At what pressure does the lattice parameter a of CoPt (WC type) come to 2.705 Å, within 0.002 Å? This is settled by calculations with PET-OMat-S in UPET. Runs could be performed at 0, 2, 4, 6 and 8 GPa and at no other settings.

A first calculation at 0 GPa gives 2.713 Å. The value so far is too high. Since pressure usually shortens the lattice parameters, the next setting is 2 GPa, which gives 2.705 Å. This falls within the tolerance, which concludes the search.